We seek the share of N replaced by P at which BN (zinc blende) has a lattice parameter a of 3.627 Å, within 0.050 Å. The answer comes from PBEsol calculations in ABINIT. Only the settings 0, 25, 50, 75 and 100 % are available for runs.

First, a run at 25 %. It gives 3.875 Å. This lies above the target. To learn which way to go, a second run follows at 0 %. It yields 3.608 Å. The run at 0 % gives 3.608 Å, close enough to 3.627 Å. In total, two runs were needed.